Which of 10 films with (100) faces has a work function of 4.629 eV, within 0.050 eV? Candidates are calculated one after another with PBEsol in VASP 6.6.1.

The mean nearest-neighbour distance of each candidate is known from earlier calculations and is listed below.

| candidate | crystal structure | film | mean nearest-neighbour distance (Å) |
|---|---|---|---|
| SnBi(100) | I-4m2 | 9.3 Å | 3.04 |
| Ti2O3(100) | Pnma | 15.6 Å | 2.00 |
| W4Mo(100) | C2/m | 12.9 Å | 2.62 |
| Ca4Bi2O(100) | I4/mmm | 7.1 Å | 2.68 |
| AgPd2Sn(100) | – | 7 Å, Pd at the surface | 2.76 |
| Ni3Sb(100) | Pmmn | 4.2 Å | 2.49 |
| ThAu2Si2(100) | I4/mmm | 6.5 Å | 2.59 |
| BaSi(100) | Cmcm | 5.0 Å | 2.77 |
| TiAl3(100) | I4/mmm | 9.5 Å | 2.70 |
| Ag3Sn(100) | Pmmn | 9.6 Å | 2.90 |

Earlier results for films with (100) faces show that those with a larger mean nearest-neighbour distance mostly have a smaller work function. This is used to guide the choice of candidates.

ThAu2Si2(100) is calculated first, giving 4.461 eV. The result is too low. Ni3Sb(100), whose mean nearest-neighbour distance is smaller at 2.49 Å, follows and gives 4.649 eV. This crystal is therefore the one that was sought, and the search ends.